## Which of the crystals that contain tungsten has the wanted formation energy

Which of 11 crystals that contain tungsten has a formation energy of -0.37 eV/atom, within 0.09 eV/atom? We calculated the formation energy one candidate at a time with vdW-DF-C09 in SIESTA. From earlier calculations, the candidates have the following values of mean nearest-neighbour distance.

| candidate | mean nearest-neighbour distance (Å) |
|---|---|
| W2TeSe2S (P3m1) | 2.547 |
| WMoO4 (P-6m2) | 2.037 |
| Ti4AlW2Sn (R-3m) | 2.719 |
| TiWN (Cm) | 2.070 |
| WSO (Cmmm) | 2.118 |
| VWTe2SeS (P3m1) | 2.552 |
| RuW (WC type) | 2.731 |
| HfTi2WO8 (Pm) | 1.969 |
| TaWO4 (I-4m2) | 1.993 |
| VWTe2Se2 (P3m1) | 2.598 |
| TiWTe2Se2 (P-6m2) | 2.663 |

Earlier results for crystals that contain tungsten show that those with a larger mean nearest-neighbour distance mostly have a higher formation energy, which guides the choice among these candidates. For Ti4AlW2Sn, the first candidate, the formation energy is -0.24 eV/atom. Too high, so a smaller mean nearest-neighbour distance was needed next. VWTe2Se2, with a mean nearest-neighbour distance of 2.598 Å, yields -0.36 eV/atom. The target, -0.37 eV/atom, is thus matched within the tolerance, and the search ends with this crystal after two runs.